## Reaching a target density in Ba2TaBiO6 (P4/mmm) by varying the pressure

The question addressed by these CHGNet 0.3.0 calculations in the chgnet package is at which pressure the density of Ba2TaBiO6 (P4/mmm) equals 8.42 g/cm³, within a tolerance of 0.04 g/cm³. Only the settings 0, 3, 6 and 12 GPa were available for the runs.

The search begins at 0 GPa, with a result of 7.69 g/cm³. At this point the result is too low. It is known that pressure raises the density. This points the search toward 3 GPa, where the value is 7.88 g/cm³. According to a straight line through the previous two runs, the target lies at about 11.5 GPa. At 12 GPa, the setting closest to this, the calculation gives 8.40 g/cm³. The result lies within the tolerance, and the search is complete after three runs.